The question is at which share of Au replaced by Co the density of Au (fcc) reaches 12.60 g/cm³, within 0.50 g/cm³. Calculations with EAM in LAMMPS answer it. Runs can be carried out at 0, 50, 75 and 100 % and at no other settings.

The search starts at 0 %. The result is 19.26 g/cm³. With the starting setting at the edge of what is available and its result above the target, the search can only proceed in one direction. It moves to 50 %, where the calculation returns 15.15 g/cm³. A straight line through the two latest runs suggests about 81 %. The run is made at 75 %, the closest available setting. It gives 12.30 g/cm³. This is within the tolerance of the target. The search stops here.